We seek, among 9 crystals of space group C222, a crystal whose band gap equals 0.793 eV to within 0.100 eV. Each candidate is computed in turn with LDA in SIESTA 5.4.2. Crystal structures were relaxed beforehand with PBEsol. For every candidate, mean atomic mass is known in advance:

| candidate | mean atomic mass (u) |
|---|---|
| Rb3Ga4TlTe4Se4 | 98 |
| ZrHf2TiO8 | 52 |
| Si2SnO6 | 30 |
| MnFe2Ni5 | 58 |
| GaInSb2 | 107 |
| RbGa4Tl3Te4Se4 | 113 |
| Si2GeO6 | 25 |
| In4AuPdSb4 | 125 |
| In8CuAu | 118 |

Among crystals of space group C222, a higher mean atomic mass has mostly gone with a smaller band gap in earlier results. The choice of candidates follows this trend.

Starting with ZrHf2TiO8 yields 2.913 eV.

A higher mean atomic mass is needed, and Rb3Ga4TlTe4Se4 (98 u) is calculated next, returning 1.231 eV.

Next is RbGa4Tl3Te4Se4, whose mean atomic mass of 113 u is higher. Its result is 0.734 eV.

The target is met by RbGa4Tl3Te4Se4, with 0.734 eV, after three runs.